# The biaxial strain in the (0001) plane at which ZrWC2 (P-6m2) reaches a target mean nearest-neighbour distance

We look for the biaxial strain in the (0001) plane at which the mean nearest-neighbour distance of ZrWC2 (P-6m2) reaches 2.258 Å within 0.002 Å, and answer this with SevenNet-l3i5 calculations in SevenNet 0.13.0. Calculations are possible at -1.2, 0, +1.2 and +2.4 % and at no intermediate or further settings.

We start at +2.4 % and obtain 2.293 Å.

The value so far is too high. Since stretching a crystal usually moves its atoms apart, the next run moves to +1.2 %, which gives 2.282 Å.

A linear estimate from the last two runs places the target near -1.4 %. We run at -1.2 %, the closest setting available, and obtain 2.259 Å.

With this value inside the tolerance, no further run is needed.